### Matching a desired effective hole mass within crystals that contain yttrium

This study searches 8 crystals that contain yttrium for an effective hole mass of 2.1 mₑ within 0.1 mₑ. Each candidate is evaluated in turn with r2SCAN as implemented in VASP 6.6.1. Prior to these calculations, all structures were relaxed using PBE. Earlier calculations provide the band gap for every candidate, as summarised in the following table.

\begin{tabular}{lrr}
\hline
candidate & structure & band gap (eV) \\
\hline
LaYTa2O8 & P1 & 3.371 \\
YInN2 & P4/nmm & 1.143 \\
YGaN2 & R-3m & 2.060 \\
YAl2In3N6 & Cm & 1.243 \\
YGa2N3 & P3m1 & 1.774 \\
YSc6InN8 & Cmmm & 0.838 \\
YNbO4 & P-4m2 & 2.069 \\
Y4MgZnSe8 & F-43m & 1.155 \\
\hline
\end{tabular}

For crystals that contain yttrium, earlier data suggest that the effective hole mass is mostly larger where the band gap is larger, which is used to direct the search. The search starts with YSc6InN8, yielding 0.4 mₑ. The result is below the target, so YNbO4, with a larger band gap of 2.069 eV, is calculated next and gives 1.4 mₑ. With the value too low, a larger band gap is sought, and LaYTa2O8 (3.371 eV) is selected. It returns 2.1 mₑ. This crystal therefore meets the criterion of 2.1 mₑ, and the search concludes after three runs.